There are 11 crystals of space group P-3m1 to choose from. The aim is a longitudinal speed of sound of 3.20 km/s, within 0.20 km/s. Candidates are calculated one after the other with PET-OMAD-S in UPET 0.3.1. Before the search, the mean atomic mass is known for all candidates. Here are the values.

| candidate | mean atomic mass (u) |
|---|---|
| CsRb2I3 | 114 |
| Al3Pt2 | 94 |
| Zr2RuN3 | 54 |
| ScAl2Ni3 | 46 |
| Y3Mg2Sn | 72 |
| Ca3Tl2Cd | 107 |
| BaMg2P2 | 50 |
| TaNbC2 | 74 |
| Y3In2Ag | 101 |
| BaAl2C2 | 43 |
| CdPb2Te3 | 152 |

Earlier results for crystals of space group P-3m1 show a pattern. Those with a higher mean atomic mass mostly have a lower longitudinal speed of sound. This guides our choice among them.

The first crystal tried is TaNbC2. The result is 6.81 km/s. This is above the target. A higher mean atomic mass should help. CdPb2Te3 has a mean atomic mass of 152 u, and its result is 2.85 km/s. The value lies below the target. So the next candidate should have a lower mean atomic mass. We take CsRb2I3, whose mean atomic mass is 114 u. The result is 2.25 km/s. CsRb2I3 did not bring the value closer to the target. The rule of thumb fails in this case. So the mean atomic mass does not settle everything. We go on with the search. Since the result is too low, the next candidate has a lower mean atomic mass. It is Y3In2Ag, whose mean atomic mass is 101 u. The calculation gives 3.42 km/s. The last two results define a straight line. That line reaches the target at a mean atomic mass of about 103 u. Of the candidates left, Ca3Tl2Cd is nearest (107 u). It yields 3.14 km/s. The value meets the target of 3.20 km/s. The search ends with this crystal.